### CdO (zinc blende): adjusting biaxial strain in the (001) plane to reach a given volume per atom

Using VASP at the PBEsol level, we searched for the biaxial strain in the (001) plane giving CdO (zinc blende) a volume per atom of 16.353 Å³, within 0.005 Å³. Only -1.5, -0.75, 0, +0.75 and +1.5 % can be used as settings for the runs.

We started at +0.75 %, which gives 16.343 Å³.

The value so far is too low. Since stretching a crystal usually gives it more volume, the next run uses +1.5 %, which gives 16.355 Å³.

Close enough to 16.353 Å³, so the search is complete.